Search across 15 crystals of space group Pmmm that contain platinum. Target volume per atom: 12.102 Å³ ± 0.200 Å³. Each candidate is run with PBEsol in VASP.

Mean atomic mass is already known for all candidates:

\begin{tabular}{lr}
\hline
candidate & mean atomic mass (u) \\
\hline
Co3Ni7PdPt & 74.1 \\
CoCu2Pt & 95.3 \\
MnCoNiPt & 91.9 \\
CoNi8Pt3 & 92.8 \\
InCuAgPt & 120.3 \\
MnFe2Pd5Pt4 & 123.3 \\
GaCuAgPt & 109.1 \\
FeNiPt2 & 126.2 \\
Ti2TaPtSi4 & 73.0 \\
HgPt10Si2Pb & 172.5 \\
Fe4CoNiPt2 & 91.4 \\
Tl2Pt10AsP & 176.1 \\
AlCuAgPt & 98.4 \\
MnCo2Pt & 92.0 \\
NiPtW2 & 155.4 \\
\hline
\end{tabular}

Earlier results on crystals of space group Pmmm that contain platinum show a trend: where mean atomic mass is higher, volume per atom is mostly larger. Candidates are chosen with this in mind. Starting with InCuAgPt, the volume per atom comes out as 15.735 Å³. This is too high, so a crystal with a lower mean atomic mass comes next: Co3Ni7PdPt, whose mean atomic mass is 74.1 u. It gives 11.237 Å³. Linear estimate: mean atomic mass near 83.0 u. Fe4CoNiPt2, at 91.4 u, is nearest among those left and gives 12.165 Å³. This crystal meets the target within tolerance. The search stops here.